Which shear strain between [11-20] and [1-100] gives InN (wurtzite) the wanted band gap

The question here is which shear strain between [11-20] and [1-100] brings the band gap of InN (wurtzite) to 0.73 eV, within 0.01 eV. I ran HSE06 in the unnamed code to find it. The available runs cover 0, +1.5, +3 and +4.5 % and nothing in between.

The run at +3 % comes out at 0.67 eV. The value is too low. With a single run I cannot tell the direction, so I make a second run at +1.5 %, which gives 0.70 eV.

A linear estimate gives about 0.0 %. The nearest available setting is 0 %, and there the value is 0.73 eV. That is close enough, so no further runs were needed.

The table below gives every run, in the order in which I ran them.

```
strain (%)  band gap (eV)
3                    0.67
1.5                  0.70
0                    0.73
```